The pressure is varied until the band gap of Mg2FeH6 (Fm-3m) lies within 0.01 eV of 1.81 eV. The band gap is obtained with LDA in ABINIT 10.8.3. Only the settings 0, 5, 10 and 20 GPa are available for calculation.

Run 1 is at 0 GPa and gives 1.74 eV.

At the starting setting, which lies at one end of the range, the value came out too low. All remaining candidates lie on one side of this setting. Of these, 5 GPa was run next. Its result is 1.78 eV.

From a straight line through the last two results, the target lies at about 8.8 GPa. The next run is at 10 GPa and gives 1.81 eV.

This result matches the target of 1.81 eV within the tolerance. The search ends here, after three runs.